# Searching among crystals of space group Ama2 for a crystal with a chosen formation energy

The aim is to find which of 13 crystals of space group Ama2 has a formation energy of -0.97 eV/atom, within 0.06 eV/atom, calculating one candidate at a time with PBE in Quantum ESPRESSO 7.5.

Known values of mean atomic mass for the candidates are collected below.

| candidate | mean atomic mass (u) |
|---|---|
| GaInAg2Te4 | 113.8 |
| HfWN2 | 97.6 |
| Ga2PbO4 | 58.7 |
| ZnGa2S4 | 47.6 |
| GaInAg2S4 | 66.1 |
| KLi2AuO2 | 47.0 |
| Ba2SnS4 | 74.5 |
| BaMgS2O7 | 30.7 |
| Sr2SnS4 | 60.3 |
| TiW3 | 149.8 |
| Al2GaBN4 | 23.8 |
| GaInAg2Se4 | 89.5 |
| Ca2SnS4 | 46.7 |

The choice of candidates draws on earlier results for crystals of space group Ama2, in which those with a higher mean atomic mass mostly show a higher formation energy. Starting with KLi2AuO2, the calculation gives -1.09 eV/atom. Too low. Next is Ga2PbO4, whose mean atomic mass of 58.7 u is higher, with a result of -1.65 eV/atom. That is further from the target than before, so the mean atomic mass of Ga2PbO4 did not predict it well. The search continues. Since the result is too low, HfWN2 is chosen next for its higher mean atomic mass of 97.6 u, and it gives -0.95 eV/atom. The search is complete after three runs, since this crystal meets the target.